Using PET-OMat-S in UPET, we look for the biaxial strain in the (001) plane that brings the in-plane stress of Ga8In2Sb5As5 (Cm) to 0.929 GPa, within 0.200 GPa. We restrict the search to -2, -1, +1 and +2 %, since these are the only settings at which a run is possible.

A first calculation at -1 % gives -0.987 GPa. The last value is too low, and more stretching needs more tensile stress. So we step to +2 %, where the calculation returns 1.814 GPa.

A straight line through the last two runs reaches the target at about +1.1 %. The nearest available setting is +1 %, which gives 0.929 GPa. With this value inside the tolerance, the search is complete after three runs.